**Which of the crystals that contain phosphorus comes closest to the wanted Debye temperature**

Among 10 crystals that contain phosphorus, one is sought whose Debye temperature equals 267.3 K to within 20.0 K. Candidates are calculated one by one with PET-OMat-S in UPET 0.3.1. The table lists the volume per atom of each candidate, taken from earlier calculations.

\begin{tabular}{lr}
\hline
candidate & volume per atom (Å³) \\
\hline
In4SbAsP2 (R3m) & 29.63 \\
Al3P2N (I-4m2) & 16.77 \\
CdSnP2 (I-42d) & 26.22 \\
ThP2 (Pnma) & 21.71 \\
In6Sb3As2P (P3m1) & 32.48 \\
MgVAsP (P-6m2) & 17.01 \\
B6AsP2N3 (P31m) & 9.14 \\
TiCoP (half-Heusler) & 13.46 \\
Hf5P4C (I4/m) & 16.95 \\
Ga5As4P (I-4) & 23.19 \\
\hline
\end{tabular}

For crystals that contain phosphorus, earlier results indicate that the Debye temperature is mostly lower where the volume per atom is larger. This serves as a guide.

1. For the first candidate, TiCoP, the calculated Debye temperature is 586.5 K.
2. The value lies above the target. Next comes Ga5As4P, which has a larger volume per atom, namely 23.19 Å³, and gives 332.7 K.
3. A straight line through the two most recent points reaches the target at a volume per atom of roughly 25.70 Å³. The nearest candidate left is CdSnP2, at 26.22 Å³, and its result is 281.1 K.

This crystal is the one sought, and the search ends.